Among 12 crystals that contain sulfur, we look for one with a volume per atom of 26.28 Å³ ± 0.40 Å³. Candidates are calculated one by one with PBEsol in Quantum ESPRESSO 7.5.

Already known for every candidate is its mean atomic mass:

| candidate | structure | mean atomic mass (u) |
|---|---|---|
| CuS2 | Pnnm | 42.6 |
| In2CS | R3m | 68.4 |
| Sr4S3O | Pm-3m | 57.8 |
| LiCuAgS2 | C2/m | 48.5 |
| Zn2CdS3 | Imm2 | 56.6 |
| Na3AsS4 | I-43m | 34.0 |
| ZnPb2SeS2 | I-4m2 | 103.8 |
| Pb4SeS3 | R-3m | 125.5 |
| Cs2TiAg2S4 | P4_2/mcm | 73.1 |
| Cd4Te3S | Cm | 108.1 |
| Ca3SnS | Pm-3m | 54.2 |
| CdS | wurtzite | 72.2 |

Guide: among crystals that contain sulfur, earlier results link a higher mean atomic mass with a larger volume per atom in most cases.

The first candidate is CdS. Its volume per atom comes out as 24.84 Å³. Too low, so next a crystal with a higher mean atomic mass: Cs2TiAg2S4, at 73.1 u. It gives 26.55 Å³. With this result the target 26.28 Å³ is met, and this crystal is the answer.